Out of 8 crystals that contain silver, we want one whose band gap comes to 2.689 eV, with a tolerance of 0.060 eV. The band gap is computed with r2SCAN+D3(BJ)+SOC in the unnamed plane-wave code, one candidate after another.

Earlier calculations give the formation energy for each of the candidates, as listed below.

| candidate | structure | formation energy (eV/atom) |
|---|---|---|
| AgBr | zinc blende | -0.5024 |
| Cs2InAgI6 | Fm-3m | -1.2515 |
| AgBr | rock salt | -0.5674 |
| Cs2InAgBr6 | Fm-3m | -1.5432 |
| AgBr | CsCl type | -0.3996 |
| Al7Ag | Cmmm | 0.0264 |
| Cs2InAgCl6 | Fm-3m | -1.7381 |
| Cs2InAgF6 | Fm-3m | -2.6590 |

Within crystals that contain silver, earlier results link the two properties. Crystals with a higher formation energy mostly have a smaller band gap, and we pick the next candidate with this in mind.

The first candidate is AgBr (rock salt), and its band gap comes out as 1.214 eV. Since the result is too low, the next candidate should have a lower formation energy. We take Cs2InAgCl6 (-1.7381 eV/atom) and get 1.557 eV. To bring the result up, we choose Cs2InAgF6, whose formation energy of -2.6590 eV/atom is lower. Its result is 2.680 eV. That matches the target within the tolerance, and the search ends with this crystal.